The target is a lattice parameter a of 4.969 Å ± 0.002 Å for Ga2O3 (R-3c). The required pressure is found from PET-MAD-S 1.6 runs in UPET 0.3.1. Calculations are available only at 0, 1.5, 3 and 6 GPa.

Starting at 0 GPa gives 4.988 Å. The value is too high. Since pressure usually shortens the lattice parameters, the next setting is 1.5 GPa, which gives 4.978 Å. From a straight line through the last two points, the target lies near 2.8 GPa. The run at 3 GPa, closest to it, yields 4.968 Å. With this result within tolerance, the search for 4.969 Å ends.